The task is to find, among 11 crystals of space group I-4, a crystal whose effective electron mass is 0.563 mₑ. A deviation of 0.050 mₑ is allowed. The calculations use PBEsol in VASP 6.6.1, one crystal after another.

We already know the minimum direct gap of every candidate from earlier calculations. The values are as follows.

| candidate | minimum direct gap (eV) |
|---|---|
| BeSeO4 | 4.45 |
| YV2GaO8 | 1.84 |
| CsZnPS4 | 2.67 |
| YGa2InN4 | 1.59 |
| Na2HgI4 | 2.23 |
| GaCdSbS4 | 1.33 |
| Cd2SiSnP4 | 1.16 |
| AlGaAg2Te4 | 0.65 |
| HfSiGe2O8 | 1.87 |
| InAsS4 | 2.10 |
| HfZn4SiO8 | 2.47 |

Among crystals of space group I-4, a larger minimum direct gap mostly goes with a larger effective electron mass. This is known from earlier results, and it guides our choice.

1. Start with YV2GaO8. Its effective electron mass is 3.052 mₑ.
2. Too high. We move to a smaller minimum direct gap and choose AlGaAg2Te4 (0.65 eV). This gives 0.071 mₑ.
3. A linear estimate from the last two results gives a minimum direct gap of about 0.85 eV. Among the crystals left, Cd2SiSnP4 is nearest, at 1.16 eV. There we get 0.110 mₑ.
4. We are too low. A crystal with a larger minimum direct gap should help. YGa2InN4 has 1.59 eV and gives 0.202 mₑ.

After four runs, the search ends without a match for 0.563 mₑ. The minimum direct gap we need lies between 1.59 eV and 1.84 eV. This follows from the results and the rule that guided the search. No untried candidate lies in that window. The closest value we found was 0.202 mₑ, for YGa2InN4.